The question is simple: for which share of Eu replaced by Lu does the volume per atom of Eu2CdHg (Heusler) come to 25.56 Å³, within a margin of 0.30 Å³? Calculations with PBE in VASP supply the answer. Only certain settings are open to the calculations here, namely 0, 25, 50, 75 and 100 %.

The opening run is made at 0 % and returns 29.80 Å³. The search began at an extreme setting, and the result came out too high. That leaves settings on one side only. Trying 25 % next gives 28.30 Å³.

A linear estimate from the last two runs points to roughly 71 %, so the next run is at 75 %, the nearest available, giving 25.76 Å³. That is within the tolerance, so the search stops here.